A crystal with the chosen band gap among crystals that contain sulfur

Of 11 crystals that contain sulfur, I want the one whose band gap is 3.393 eV, within 0.100 eV. Calculations with PBE0 in VASP are done for one candidate at a time. The crystal structures had been relaxed with PBEsol before these calculations.

The mean atomic mass of each candidate is already known and is listed below.

| candidate | mean atomic mass (u) |
|---|---|
| In2CS (P3m1) | 68.43 |
| ZrHfSi2S8 (I-4m2) | 48.53 |
| SrC2S2N2 (C2/c) | 29.11 |
| CdS (P6_3mc) | 72.23 |
| Ga2Ag2SeS3 (P1) | 66.29 |
| Na2S (antifluorite) | 26.01 |
| BaLi2S2 (P-3m1) | 43.07 |
| CdS (NiAs type) | 72.23 |
| LiZnPS4 (I-4) | 33.08 |
| Zn3Cd2HgS6 (Pm) | 67.83 |
| MgZnCd2S4 (P3m1) | 55.34 |

For crystals that contain sulfur, those whose mean atomic mass is higher have mostly had a band gap that is smaller, according to earlier results. That guides which candidate comes next.

SrC2S2N2 is calculated first and gives 5.652 eV.

Too high, so I pick MgZnCd2S4, whose mean atomic mass is higher at 55.34 u. Its result is 3.405 eV.

That matches the target of 3.393 eV, and the search stops after two runs.